Runs with TM in VASP 6.6.1 were made to find the strain along [110] under uniaxial stress at which C (diamond) had a band gap of 4.05 eV, within 0.02 eV. Runs were possible only at the following settings: -2.4, -1.6, -0.8 and 0 %.

At 0 %, the first run gave 4.08 eV. A value that was too high came from the first run, which had used the setting at the end of the range. The search therefore continued with -0.8 % on the only side left, and this run gave 4.00 eV. No setting satisfied the tolerance. The results for the neighbouring settings -0.8 % and 0 % enclosed the target of 4.05 eV, and the closer one was for 0 %, at 4.08 eV. A straight line through both results crossed the target at about -0.30 %.